A target ionisation energy among films that contain silicon

I searched 9 films that contain silicon for an ionisation energy of 6.51 eV, allowing 0.10 eV either way, calculating one candidate at a time with PBE in VASP.

From earlier calculations I already have the mean nearest-neighbour distance of every candidate. They are listed here:

| candidate | crystal structure | film | mean nearest-neighbour distance (Å) |
|---|---|---|---|
| Cd2SiO4(010) | Pbam | 14.6 Å | 1.940 |
| Si2TeC2O7(010) | – | 8 Å, Te at the surface | 1.490 |
| Si2CN4(100) | Aea2 | 8.3 Å | 1.482 |
| Mg2Si(110) | – | 11 Å, Mg at the surface | 2.718 |
| Lu2Si2O7(110) | C2/m | 15.9 Å | 1.739 |
| HfSiO4(001) | I4_1/a | 7.9 Å | 1.741 |
| ZrSiO4(001) | I4_1/a | 8.0 Å | 1.745 |
| SiSnSO3(100) | – | 9 Å, S at the surface | 1.898 |
| Si3GeSnC3(11-20) | P3m1 | 6.8 Å | 1.941 |

Among films that contain silicon, the earlier calculations mostly pair a larger mean nearest-neighbour distance with a lower ionisation energy. I applied this rule only to films that contain silicon when choosing the next candidate.

I started with Si2TeC2O7(010), whose ionisation energy came out as 5.30 eV. Since the result was too low, the next candidate needed a smaller mean nearest-neighbour distance. I chose Si2CN4(100), with 1.482 Å, and got 6.51 eV. With this result within the tolerance, the search is over after two runs, and this is the crystal I was after.